The lattice parameter a of HgS (zinc blende) and the share of Hg replaced by Cd needed to reach a given value

We now ask at which share of Hg replaced by Cd the lattice parameter a of HgS (zinc blende) reaches 5.8376 Å, to within 0.0010 Å, and we answer this with calculations using Stillinger-Weber in LAMMPS 22 Jul 2025. We should keep in mind that runs are possible only at 0, 25, 50, 75 and 100 %.

The first run, at 25 %, gives 5.8525 Å. This is too high, and a single run does not tell us which way to move, so we make a second run at 75 %. It gives 5.8410 Å.

Fitting a straight line to the last two points, we expect the target at about 90 %, so the next run is at 100 %, the nearest available setting. It yields 5.8350 Å. The target of 5.8376 Å falls between the results for 75 % and 100 %, two adjacent settings, and neither is close enough to count. We therefore report the closer one, 100 %, with 5.8350 Å, and note that a linear estimate puts the target at about 89 %.